At what biaxial strain in the (001) plane does the strain normal to the plane of MnFeCo2 (Imm2) reach 1.166 %, within 0.100 %? This is determined by calculations with PET-OMat-S in UPET. The available settings are limited to -2.4, -1.2, +1.2 and +2.4 %, and no runs can be made at other values.

The first run, at +2.4 %, gives -1.369 %. It is known that a crystal that is stretched in a plane usually gets thinner across it. With the current value too low, this points to -1.2 % as the next setting, which gives 0.583 %. Drawing a straight line through the last two results places the target at about -2.3 %. The run is made at -2.4 %, the nearest setting, and gives 1.137 %. This value meets the tolerance, and no further runs are needed.